# Dependence of the Poisson's ratio of ScN (rock salt) on pressure

The pressure at which the Poisson's ratio of ScN (rock salt) reaches 0.197, within 0.001, is sought by calculations with PBEsol in Quantum ESPRESSO. Runs are restricted to 0, 1.5, 3 and 6 GPa.

The search is started at 0 GPa, where 0.190 is obtained.
The first run was made at one end of the available settings, and its value was too low. Only settings on one side remain, so 1.5 GPa was run next. It gave 0.193.
A linear estimate from the last two runs places the target at about 3.5 GPa. The run is made at 3 GPa, the nearest available setting, and gives 0.195.
The change was in the right direction but too small. A further step to 6 GPa is made and gives 0.200.
Between the adjacent settings 3 GPa and 6 GPa the result passes 0.197, but neither run is within the tolerance. The search therefore ends with no setting found. 0.195, for 3 GPa, is the closest value, and a straight line between the two results reaches 0.197 at about 4.2 GPa.